Among 9 crystals that contain oxygen, we searched for one with a density of 3.493 g/cm³ to within 0.070 g/cm³. Each candidate was calculated in turn with SevenNet-l3i5 as implemented in SevenNet 0.13.0. The candidates and their known mean atomic mass are listed below.

| candidate | mean atomic mass (u) |
|---|---|
| SrTiO3 (P4/mbm) | 37 |
| MgZn2O3 (I-4m2) | 34 |
| YAlO3 (cubic perovskite) | 33 |
| Ba2HfTiO6 (Pmm2) | 60 |
| Li2Al3AuO6 (C2/m) | 32 |
| Al2SiO5 (Pnma) | 20 |
| Mg3CoSi2O8 (Pmc2_1) | 23 |
| Zn2SO4 (P2/c) | 32 |
| CaCdSi2O6 (C2/c) | 30 |

In earlier results for crystals that contain oxygen, crystals whose mean atomic mass is higher mostly have a higher density. We rely on this trend when selecting candidates. For the first candidate, Ba2HfTiO6, the density came out as 6.995 g/cm³. The value was too high. The next candidate, CaCdSi2O6, has a lower mean atomic mass of 30 u, and it gave 3.971 g/cm³. A straight line through the last two results puts the target at a mean atomic mass of about 25 u. Of the remaining candidates, Mg3CoSi2O8 comes nearest, at 23 u, and it gave 3.487 g/cm³. It is therefore the crystal that was looked for. The search required three runs.